This search finds the strain along [0001] under uniaxial stress for which HfTiTa2Nb2C6 (P3m1) reaches a mean nearest-neighbour distance of 2.204 Å, with a tolerance of 0.001 Å. Runs use LDA in the unnamed plane-wave code. The available settings are limited to -1.2, 0, +1.2 and +2.4 %. No other values can be run.

The first run, at 0 %, gives 2.199 Å.

The current value is too low, and stretching a crystal usually moves its atoms apart. The search therefore moves to +1.2 %. The result there is 2.204 Å. This is close enough to 2.204 Å. The search is complete.